The task is to find, among 10 crystals that contain tantalum, one with an effective hole mass of 2.0 mₑ, to within 0.1 mₑ. Each candidate needs its own r2SCAN+D3(BJ)-ATM calculation in the unnamed plane-wave code. For each candidate we already know the minimum direct gap from previous calculations, as the table shows.

| candidate | structure | minimum direct gap (eV) |
|---|---|---|
| Li2TaNbO6 | R-3 | 3.5 |
| ScHfTaO6 | P4_2nm | 4.0 |
| Ta2S5 | C2/c | 0.7 |
| TaCuAg2Te4 | P-42m | 1.8 |
| TaNbO5 | P1 | 3.2 |
| TaNbS5 | P1 | 0.7 |
| LiTaTeO6 | Imma | 3.7 |
| TaNbAl2O8 | Cm | 4.4 |
| YTaSi2O8 | I-4m2 | 4.1 |
| LaTaSi2O8 | I-4m2 | 3.6 |

Earlier results for crystals that contain tantalum show that a larger minimum direct gap mostly goes with a larger effective hole mass. We use this to choose the next candidate.

For LiTaTeO6, the first candidate, you obtain 1.3 mₑ.

The result lies below the target. You move to a larger minimum direct gap and pick TaNbAl2O8 (4.4 eV), which yields 2.8 mₑ.

A straight line through the two latest results reaches the target at a minimum direct gap of about 4.0 eV. The best match left is ScHfTaO6 (4.0 eV), and it yields 2.1 mₑ.

That matches the target of 2.0 mₑ, and the search ends after three runs.